Finding the pressure for a set lattice parameter c in Ti8C5 (R-3m)

The search varies the pressure until the lattice parameter c of Ti8C5 (R-3m) matches 14.275 Å within 0.010 Å, using GFN1-xTB in tblite. Runs are possible at 0, 4, 8, 12 and 16 GPa only.

The search begins at 0 GPa, which yields 14.568 Å.
The value so far is too high. Since pressure usually shortens the lattice parameters, the search moves to 4 GPa, which gives 14.486 Å.
A linear estimate from the last two runs puts the target near 14.3 GPa. The run at 16 GPa, the closest setting available, gives 14.273 Å.
With this result inside the tolerance, the search concludes after three runs.